The task is to find the biaxial strain in the (0001) plane that gives ZnBeTeSe (P3m1) a mean nearest-neighbour distance of 2.3808 Å. The result may differ from the target by 0.0030 Å. Each run uses PBEsol in VASP 6.6.1. Runs can be carried out at -3, -1.5, 0, +1.5 and +3 % and at no other settings.

The first run is at -3 %. It gives 2.3646 Å. The current value is too low. From physics, stretching a crystal usually moves its atoms apart. The search therefore moves to 0 %. This run gives 2.3978 Å. A straight line through the last two runs reaches the target at about -1.5 %. The nearest available setting is -1.5 %. It gives 2.3812 Å. This value is close enough to 2.3808 Å. The search ends after three runs.

All runs from this section appear in the table below. They are given in the order in which they were made.

| strain (%) | mean nearest-neighbour distance (Å) |
|---|---|
| -3 | 2.3646 |
| 0 | 2.3978 |
| -1.5 | 2.3812 |